Calculations with PBE in VASP are used to determine the share of P replaced by As at which NbP (I4_1md) reaches a mean nearest-neighbour distance of 2.63 Å, allowing a deviation of 0.01 Å. Calculations are available only at 0, 25, 62.5, 87.5 and 100 %, so the answer can be given only in terms of these settings.

At 87.5 %, the initial run produces 2.60 Å.

Since the result is too low and the direction of change is not yet known, a second run is carried out at 25 %, which yields 2.55 Å.

The last step went the wrong way, so the next run is made on the other side, at 100 %, giving 2.63 Å.

This falls within the tolerance around the target of 2.63 Å, so the search closes after three runs.